# Which strain along [001] under uniaxial stress gives Cu4AuPd3 (Pmm2) the density we want?

In this exercise, we look for the strain along [001] under uniaxial stress at which Cu4AuPd3 (Pmm2) has a density of 11.463 g/cm³, to within 0.005 g/cm³. The calculations use PET-OMat-S in UPET. Keep in mind that runs exist for -3, -2, -1 and 0 % only.

Our first run is at 0 %. The result is 11.430 g/cm³. The current value is too low. We know that stretching a crystal usually lowers its density. That points to -1 % as the next setting, and it gives 11.463 g/cm³. This lies within the tolerance of the target, so no further runs are needed.